The question was which of 13 crystals of space group I4/mmm has a Young's modulus of 161.22 GPa, within 10.00 GPa. The Young's modulus was calculated with PET-OMAD-S in UPET, for one candidate at a time. Listed below is the volume per atom of each candidate, taken from earlier calculations.

```json
[
  {"candidate": "Al3Mo2", "volume per atom (Å³)": 15.2},
  {"candidate": "Ta8Au", "volume per atom (Å³)": 17.5},
  {"candidate": "ScAg2", "volume per atom (Å³)": 18.0},
  {"candidate": "Bi2SeO2", "volume per atom (Å³)": 18.2},
  {"candidate": "MoGe2", "volume per atom (Å³)": 14.8},
  {"candidate": "CuAuSn", "volume per atom (Å³)": 17.7},
  {"candidate": "Ta3NbC4", "volume per atom (Å³)": 11.0},
  {"candidate": "Nb3Pt4", "volume per atom (Å³)": 16.3},
  {"candidate": "LaCo2Si2", "volume per atom (Å³)": 15.5},
  {"candidate": "YIn2BN4", "volume per atom (Å³)": 12.1},
  {"candidate": "Ta2NbC3", "volume per atom (Å³)": 11.0},
  {"candidate": "VAl3", "volume per atom (Å³)": 14.4},
  {"candidate": "Zr4P4C", "volume per atom (Å³)": 23.6}
]
```

Earlier results for crystals of space group I4/mmm show that those with a larger volume per atom mostly have a lower Young's modulus, and this was used to guide the choice of candidates. A value of 102.50 GPa was obtained for ScAg2, the first candidate. To bring the result up, Nb3Pt4 was taken next, as its volume per atom of 16.3 Å³ is smaller. It gave 163.68 GPa. This crystal is therefore the one that was looked for, and the search was ended there.